## Adjusting biaxial strain in the (001) plane to obtain a given mean nearest-neighbour distance for Na2TaNbO6 (P4/m)

Calculations with PET-OMAD-S, run in UPET, are used to locate the biaxial strain in the (001) plane at which the mean nearest-neighbour distance of Na2TaNbO6 (P4/m) comes to 2.0835 Å, with a tolerance of 0.0020 Å. Calculations are available at 0, +1, +2 and +3 % and at no other settings.

A first calculation is made at +3 % and returns 2.1199 Å. The value so far is too high. Since stretching a crystal usually moves its atoms apart, the next setting is +2 %, which gives 2.1051 Å. A straight line through the last two runs reaches the target at about +0.5 %. The nearest available setting is +1 %, which gives 2.0937 Å. According to a straight line through the two most recent results, the target lies at about +0.1 %. Since the nearest setting available is 0 %, the next run is made there and gives 2.0842 Å. The target of 2.0835 Å is thereby met within the tolerance, after four runs in all.

Each of the runs discussed so far appears in the table that follows, arranged in order of execution.

```json
[
  {"strain (%)": 3, "mean nearest-neighbour distance (Å)": 2.1199},
  {"strain (%)": 2, "mean nearest-neighbour distance (Å)": 2.1051},
  {"strain (%)": 1, "mean nearest-neighbour distance (Å)": 2.0937},
  {"strain (%)": 0, "mean nearest-neighbour distance (Å)": 2.0842}
]
```